At which biaxial strain in the (0001) plane does the mean nearest-neighbour distance of SiGe (P3m1) come to 2.4013 Å, within 0.0010 Å? Calculations with Tersoff, run in LAMMPS 22 Jul 2025, are used to settle this. No runs can be made between the listed settings, which are -0.8, 0, +0.8 and +1.6 %.

The search begins at 0 %, where the calculation gives 2.3853 Å.

It is known that stretching a crystal usually moves its atoms apart. With the value so far too low, the workflow continues on the side this indicates and calculates +0.8 %, which yields 2.3930 Å.

Drawing a straight line through the two most recent results puts the target near +1.66 %, so the next run uses the closest available setting, +1.6 %, and obtains 2.4007 Å.

This result lies within the tolerance around the target of 2.4013 Å, so the search stops here after three runs.